Identifying a crystal with a prescribed longitudinal speed of sound among crystals with the wurtzite structure

Which of 10 crystals with the wurtzite structure has a longitudinal speed of sound of 4.604 km/s, within a tolerance of 0.100 km/s? To answer this, the longitudinal speed of sound of individual candidates is calculated in turn with CHGNet 0.3.0 in the chgnet package. The table below gives the mean atomic mass of the candidates, known before the search begins.

| candidate | mean atomic mass (u) |
|---|---|
| ZnSe | 72 |
| ZnO | 41 |
| GaN | 42 |
| AlAs | 51 |
| InP | 73 |
| InAs | 95 |
| InN | 64 |
| CdO | 64 |
| GaAs | 72 |
| WN | 99 |

The choice of candidates draws on earlier results for crystals with the wurtzite structure, which indicate that a higher mean atomic mass mostly goes together with a lower longitudinal speed of sound. Starting with InAs, the calculated longitudinal speed of sound is 2.735 km/s. The result is below the target, which points to a crystal with a lower mean atomic mass. For ZnSe, with a mean atomic mass of 72 u, the value obtained is 3.706 km/s. A linear estimate from the last two results puts the target near a mean atomic mass of 51 u. The closest remaining candidate is AlAs (51 u), which yields 4.579 km/s. The result matches the target of 4.604 km/s within the tolerance, so this crystal is identified as the one sought.